**Finding a match in minimum direct gap among crystals that contain zinc**

I wanted one of 12 crystals that contain zinc with a minimum direct gap of 0.87 eV, within 0.06 eV. The candidates were calculated one by one with LDA in Elk 10.4.9. The structures themselves come from an earlier relaxation with PBE, not with the method used here. Known mean atomic mass for all candidates:

| candidate | structure | mean atomic mass (u) |
|---|---|---|
| ZnS | wurtzite | 48.7 |
| ZnCdTe2 | P3m1 | 108.2 |
| ZnO | rock salt | 40.7 |
| ZnCd2Te3 | I-4m2 | 112.2 |
| MgZnTe2 | P3m1 | 86.2 |
| ZnTe | zinc blende | 96.5 |
| ZnO | P4_2/mnm | 40.7 |
| ZnO | zinc blende | 40.7 |
| KZnP | P6_3/mmc | 45.2 |
| ZnF2 | P4_2/mnm | 34.5 |
| Mg2Zn2SeS3 | P3m1 | 44.3 |
| MgZn2O3 | P3m1 | 33.8 |

What helps here is that, in earlier results for crystals that contain zinc, a higher mean atomic mass has mostly come with a smaller minimum direct gap. So the mean atomic mass can guide which one to check.

MgZnTe2 comes first, at 1.02 eV. That's above the target. Next is ZnCdTe2, whose mean atomic mass is higher at 108.2 u, and it gives 0.39 eV. The linear estimate from the last two results is a mean atomic mass of about 91.4 u. ZnTe comes closest among those left, with 96.5 u, and gives 0.84 eV. This one meets the target of 0.87 eV, so the search ends here after three runs.